## A target band gap among crystals of four elements

We search among 15 crystals of four elements for one with a band gap of 5.000 eV within 0.100 eV, computing one candidate at a time with r2SCANh in VASP. We first relax all structures with PBEsol and then run the calculations on them. Each candidate comes with a known mean atomic mass, as listed here:

```
candidate,structure,mean atomic mass (u)
Lu2NbVO8,C2,51.81
ScAl2InO6,Cm,30.97
GaCuSeS,Cc,61.08
RbYCdN2,P222,62.96
ZrHfPb2Se6,Cm,115.79
Al2GaSb2As,P3m1,73.69
ZrTiPb2O6,Amm2,64.95
GaIn4Sb3As2,Imm2,104.41
Ba2ZrTiO6,P4/mmm,50.97
ScAuTeS,Pmm2,100.40
TiAg4Se2S2,Fmm2,77.93
AlGa2Cu3O6,C2/m,37.76
TiSnPb2O6,P4/mmm,67.70
BaCaLi2As2,P-3m1,56.86
BaCaTi2O6,P4mm,36.91
```

Among crystals of four elements, a higher mean atomic mass has mostly gone together with a smaller band gap in earlier results, and the search makes use of this. The first candidate is BaCaTi2O6, and its band gap comes out as 3.018 eV. This is too low, so we take a crystal with a lower mean atomic mass next: ScAl2InO6, whose mean atomic mass is 30.97 u. It gives 5.054 eV. This crystal matches the target of 5.000 eV, and the search stops after two runs.